We have 11 crystals that contain manganese and want one whose maximum atomic spin moment is 2.706 μB, give or take 0.050 μB. We calculate the maximum atomic spin moment for one candidate after another with optB88-vdW in VASP.

We know the volume per atom of every candidate from earlier calculations. The table shows them.

\begin{tabular}{lrr}
\hline
candidate & structure & volume per atom (Å³) \\
\hline
MnRh & CsCl type & 13.83 \\
KMnF3 & cubic perovskite & 14.76 \\
Mn3AlPt4 & Im-3m & 15.03 \\
MnGaFeCo & F-43m & 11.49 \\
Mn3AlCo4 & Im-3m & 11.44 \\
Mn3AlNi4 & Im-3m & 12.20 \\
MnPt & P4/mmm & 15.04 \\
Sr2MnFeO6 & Fm-3m & 11.29 \\
MnNi & Amm2 & 11.21 \\
MnAs & zinc blende & 22.01 \\
MnFeCoGe & F-43m & 11.54 \\
\hline
\end{tabular}

Earlier results for crystals that contain manganese show that those with a larger volume per atom mostly have a larger maximum atomic spin moment. We use that to pick which candidate to try.

We start with Mn3AlPt4, and its maximum atomic spin moment comes out at 3.812 μB. That lands too high. We choose MnNi, which has a smaller volume per atom of 11.21 Å³, and get 2.313 μB. A straight line through the last two results aims at a volume per atom near 12.21 Å³. So we run Mn3AlNi4, whose volume per atom of 12.20 Å³ is the closest left, and get 3.442 μB. The linear estimate from our last two results points to a volume per atom of about 11.55 Å³. We take MnFeCoGe, nearest at 11.54 Å³, and get 2.677 μB. So MnFeCoGe is our answer, with 2.677 μB. It takes four runs to get there.